Goal: find which of 9 films with (110) faces has an ionisation energy of 7.86 eV, within 0.10 eV. We calculate the ionisation energy one candidate at a time with HSE06@PBE in GPAW. We take structures that were relaxed beforehand with r2SCAN, not with the method of these calculations. Earlier calculations give the band gap for each candidate, listed in the table below.

| candidate | crystal structure | film | band gap (eV) |
|---|---|---|---|
| MgPb2Te2Se(110) | I4mm | 9.4 Å | 1.181 |
| MgGeP2(110) | I-42d | 8.2 Å | 1.775 |
| TaAlO4(110) | I4_1md | 4.6 Å | 5.748 |
| LiInO2(110) | I4_1/amd | 9.2 Å | 3.050 |
| Cs2NaInCl6(110) | Fm-3m | 7.4 Å | 4.630 |
| Sr2HfSiO6(110) | Fm-3m | 10.9 Å | 2.903 |
| C(110) | diamond | 7.5 Å, H-capped | 2.942 |
| SnC(110) | zinc blende | 7.2 Å, H-capped | 2.916 |
| BeS(110) | zinc blende | 20.7 Å | 3.846 |

Earlier results for films with (110) faces show that those with a larger band gap mostly have a higher ionisation energy. This guides the choice of candidates.

Starting candidate C(110). Result: 3.73 eV. That is too low, so we move to a crystal with a larger band gap: TaAlO4(110), at 5.748 eV. It gives 9.23 eV. The linear estimate from the last two results points to a band gap near 5.049 eV. The closest remaining candidate is Cs2NaInCl6(110), at 4.630 eV. Result: 7.88 eV. That matches 7.86 eV, and the search ends with this crystal after three runs.